Finding a target defect formation energy among germanium vacancies in crystals that contain carbon

Finding which of the 10 germanium vacancies in crystals that contain carbon has a defect formation energy of 3.6 eV, within 0.3 eV, meant calculating the candidates one after the other, which I did with PET-OMat-S in UPET 0.3.1.

The following table gives the maximum shift of a host atom of all the candidates, as found in earlier calculations.

```
candidate    crystal structure                                                defect  max. shift of a host atom (Å)
Si2GeSnC2                 P3m1                          Ge vacancy, cell of 23 atoms                          0.436
Si7Ge2C5                    Cm            Ge vacancy (site 1 of 2), cell of 27 atoms                          0.381
Si3Ge7C4                   R3m            Ge vacancy (site 5 of 7), cell of 41 atoms                          0.420
GePb3C2                   P3m1                          Ge vacancy, cell of 23 atoms                          0.712
MgGeCS                    Pmm2                          Ge vacancy, cell of 31 atoms                          0.426
GeC                      P-6m2                          Ge vacancy, cell of 35 atoms                          0.236
Si7Ge2C                     Cm  Ge vacancy (next to 2 Ge and 2 Si), cell of 29 atoms                          0.614
GeC3                     P-4m2                          Ge vacancy, cell of 31 atoms                          0.388
Si2GeC3                   P3m1                          Ge vacancy, cell of 23 atoms                          0.154
Si5Ge4Sn3C4               P3m1            Ge vacancy (site 4 of 4), cell of 47 atoms                          0.459
```

Among germanium vacancies in crystals that contain carbon, a larger maximum shift of a host atom has mostly gone with a lower defect formation energy in earlier results, which helped decide which candidate to try.

For the Ge vacancy in Si5Ge4Sn3C4, the first one I calculated, the result was -1.5 eV. This was too low, which called for a smaller maximum shift of a host atom. I chose the Ge vacancy in Si2GeC3 at 0.154 Å, and the result was 6.0 eV. The last two results, joined by a straight line, point to a maximum shift of a host atom of about 0.252 Å. Among the remaining crystals the Ge vacancy in GeC is closest, with 0.236 Å, and it gave 3.5 eV. That matches 3.6 eV, so this crystal is the one the search was after.